The question is which of these 11 crystals that contain gallium has a band gap of 0.24 eV, within 0.05 eV. The band gap is calculated with PBE+D3 in PySCF, one candidate at a time. All geometries come from an earlier relaxation with PBEsol.

For each candidate the mean atomic mass is already available, as listed here.

```
candidate    structure  mean atomic mass (u)
Al2Ga3InN6        P3m1                    38
Al2Ga3InSb6       P3m1                    92
Al2GaIn3As6      P-4m2                    76
GaInSb2         Pmn2_1                   107
GaBP2            P-4m2                    36
GaAlN2            P3m1                    31
Ga3BP4           P-43m                    43
GaB3P4           P-43m                    28
GaIn3P4          P-43m                    67
Al2GaIn3Sb6      P-4m2                   100
AlGa2BAs4           Pm                    60
```

Among crystals that contain gallium, a higher mean atomic mass has mostly gone with a smaller band gap in earlier results, so the next candidate is chosen accordingly.

1. First up is GaB3P4. Its band gap comes out at 0.42 eV.
2. The last result lies above the target. Going to a higher mean atomic mass, the choice is GaAlN2 with 31 u, giving 2.92 eV.
3. The result for GaAlN2 moved away from the target, against the rule of thumb, so the mean atomic mass is not all that matters here. The search goes on. To bring the value down, the next candidate has a higher mean atomic mass: GaInSb2 (107 u). The result is 0.00 eV.
4. Drawing a straight line through the last two results gives a mean atomic mass of roughly 101 u. The closest remaining match is Al2GaIn3Sb6 at 100 u, with a result of 0.26 eV.

That matches the target within the tolerance, so the search stops with this crystal.